Among 16 crystals of space group I4/mmm, we look for a Fermi velocity of 7.597 ×10⁵ m/s, with a tolerance of 0.200 ×10⁵ m/s. The Fermi velocity is calculated with PBEsol in GPAW, one crystal after another.

For each candidate the volume per atom is already known from earlier calculations:

| candidate | volume per atom (Å³) |
|---|---|
| ZrNb2 | 18.94 |
| VMo2 | 14.49 |
| RbI3 | 40.79 |
| NiW2 | 14.13 |
| TiSi2 | 13.98 |
| TaPd3 | 14.96 |
| Co2W | 12.02 |
| V2Al | 13.91 |
| InAu2 | 18.84 |
| PtBi2 | 24.27 |
| HfNi2 | 13.69 |
| ZnRe2 | 14.09 |
| TiW2 | 15.61 |
| Hf2Hg | 21.09 |
| Mn3Zn | 11.81 |
| NbPd3 | 14.96 |

Among crystals of space group I4/mmm, a larger volume per atom has in earlier results mostly gone with a higher Fermi velocity, and we use this to pick the next candidate.

1. We start with TiW2, which gives 4.453 ×10⁵ m/s.
2. Since the value is too low, we move to PtBi2, which has a larger volume per atom (24.27 Å³). The result is 7.666 ×10⁵ m/s.

This crystal is the one we were looking for.